**Finding the biaxial strain in the (0001) plane that gives AlBiO3 (R3c) a set density**

Goal: a density of 8.38 g/cm³ ± 0.03 g/cm³ for AlBiO3 (R3c), by varying the biaxial strain in the (0001) plane. Calculations: MACE-MPA-0, MACE. Runs can be made at -2, -1, 0, +1 and +2 % only.

First, at 0 %, the result is 8.12 g/cm³. Value too low. Since stretching a crystal usually lowers its density, next: -2 %, giving 8.39 g/cm³. This is within the tolerance of the target, so the search ends.